At which strain along [11-20] under uniaxial stress does the volume per atom of SnSe2 (CdI2 type) come to 24.89 Å³, within 0.01 Å³? This is determined with revPBE+D3(BJ) in CP2K 2026.2. Runs exist for 0, +0.75, +1.5 and +2.25 % and for no other setting.

The calculation at 0 % comes first and gives 24.82 Å³. As stretching a crystal usually gives it more volume and the result so far is too low, the search moves to +1.5 %, giving 24.92 Å³. A linear estimate from the last two runs puts the target at about +1.05 %. The nearest setting available is +0.75 %, which gives 24.87 Å³. No setting meets the tolerance. The target 24.89 Å³ lies between the results for the neighbouring settings +0.75 % and +1.5 %, and neither is close enough. The closest is +0.75 %, with 24.87 Å³. Linear interpolation reaches the target at about +1.05 %.